Calculations with VASP at the PBE level are employed to determine the biaxial strain in its plane at which the electron affinity of Bi2Sb4Te6Se3 (single layer) equals 4.8 eV within 0.1 eV. Because runs can be performed only at 0, +1, +2 and +4 %, the discussion that follows is confined to these settings.

The first run, at +4 %, gives 5.0 eV.

A value that is too high at the very end of the range leaves only the settings on one side to be tried, and the search accordingly moved to +2 %, where the result was 4.8 eV. Since this meets the target of 4.8 eV within the tolerance, the search ended here, having required two runs in all.